For W2TeSe2S (P3m1), the biaxial strain in the (0001) plane is sought at which the density equals 9.05 g/cm³ within 0.02 g/cm³. The search uses HSE06+D3 as implemented in VASP 6.6.1. Only the settings -0.8, 0, +0.8 and +1.6 % are available for these runs.

Run one is made at 0 % and gives 9.17 g/cm³.
The value so far is too high. Since stretching a crystal usually lowers its density, the next setting lies on the side this indicates, and +1.6 % gives 8.94 g/cm³.
The last two points, joined by a straight line, meet the target at around +0.83 %. Taking the nearest available setting, +0.8 %, the result is 9.06 g/cm³.
This falls within tolerance, so the search is complete after three runs.